# Thickness of a film with (110) faces as a means of setting the minimum direct gap of CuInS2 (I-42d)

The aim is to identify the thickness of a film with (110) faces for which CuInS2 (I-42d) exhibits a minimum direct gap of 0.66 eV within 0.03 eV. The calculations employ PBEsol as implemented in GPAW. Prior to these calculations, all structures had been relaxed using PBE. Runs could be performed exclusively at 3.9, 5.9, 7.9 and 9.9 Å, and no intermediate settings were considered.

We begin at 5.9 Å, which gives 0.90 eV. This value is too high, and since a single run does not indicate the direction of change, a second run is made at 7.9 Å. It gives 0.65 eV. The result agrees with the target of 0.66 eV within the tolerance, which concludes the search.